The aim was to find the pressure that brings the lattice parameter c of Al2CuIr (P4/mmm) to 5.945 Å, within a tolerance of 0.005 Å, on the basis of PBEsol calculations carried out in GPAW 26.7.0. Runs can be carried out only at 0, 2, 4 and 8 GPa, with no intermediate settings.

Starting at 0 GPa, we obtain 5.995 Å. So far the value is too high. It is known that pressure usually shortens the lattice parameters, and the search therefore continues with 4 GPa, for which we obtain 5.942 Å.

The value is within the tolerance, which ends the search. An exact value of 5.945 Å would correspond, by interpolation, to about 3.77 GPa.